Pressure needed for GaAlP2 (P3m1) to reach a target mean nearest-neighbour distance

At which pressure does the mean nearest-neighbour distance of GaAlP2 (P3m1) come to 2.271 Å, within 0.006 Å? LDA calculations in Quantum ESPRESSO were used to find out. The calculations could be set up at 0, 5, 10 and 20 GPa and at no other settings.

Run one was done at 0 GPa and gave 2.339 Å. It was known that pressure usually brings the atoms closer together. As the current value was too high, the search moved to 10 GPa, which gave 2.269 Å. The tolerance was met, and the search ended here.